Using mBJ in VASP, runs on La2SO2 (P-3m1) are made at several values of pressure until the minimum direct gap comes to 4.224 eV, within 0.010 eV. The structures used here are those obtained from a relaxation with PBEsol. No settings other than 0, 2, 4, 6 and 8 GPa could be computed in this series.

At 0 GPa, the result was 4.095 eV.

Because the first run was made at the extreme setting and its result was too low, the search can proceed in one direction only. The run at 4 GPa followed and gave 4.226 eV.

The target is thus met within the tolerance, and the search concludes.